The search covers 11 crystals of space group I-4m2, looking for one with a minimum optical phonon frequency of 75.4 cm⁻¹, within 4.0 cm⁻¹. Each candidate is calculated separately with MACE-MPA-0 in MACE 0.3.16. Each candidate's bulk modulus has been calculated before. The values are as follows.

| candidate | bulk modulus (GPa) |
|---|---|
| GaIn2Sb3 | 43.7 |
| TaInSi2O8 | 212.9 |
| Ge5Sn2Pb3 | 35.4 |
| LaGdSi4 | 86.1 |
| Mg6ZnS7 | 58.1 |
| FeCoB2 | 241.6 |
| CeGd2O3 | 74.1 |
| TaNbAl2O8 | 226.6 |
| AlGa2SbAs2 | 58.7 |
| NbAl2Pt | 187.9 |
| In5Sb2As3 | 46.4 |

A pattern from earlier results for crystals of space group I-4m2 helps here: those whose bulk modulus is higher mostly have a minimum optical phonon frequency that is higher.

First up is NbAl2Pt, which gives 111.2 cm⁻¹.

The value is above the target, so the next choice is LaGdSi4, with a lower bulk modulus of 86.1 GPa, and it gives 88.8 cm⁻¹.

That is too high, so the next candidate should have a lower bulk modulus: Mg6ZnS7, at 58.1 GPa. It gives 51.6 cm⁻¹.

A linear estimate from the last two results points to a bulk modulus near 76.0 GPa. The closest remaining candidate is CeGd2O3, with 74.1 GPa, and its result is 76.4 cm⁻¹.

This is the crystal the search was looking for, found after four runs.